At what biaxial strain in the (001) plane does the minimum direct gap of TiSnPb2O6 (Fm-3m) come to 2.738 eV, within 0.020 eV? To answer this, we carried out r2SCAN calculations with VASP 6.6.1. Only the settings 0, +0.75, +1.5 and +2.25 % are accessible in these calculations.

A first run at 0 % gives 3.101 eV. Because the first run was made at an extreme setting and its value came out too high, the search can move in one direction only. With +1.5 %, the result is 2.846 eV. The linear estimate based on the last two runs is about +2.14 %. At +2.25 %, the nearest setting available, the result is 2.728 eV. That result lies within the tolerance, so the search stops after three runs.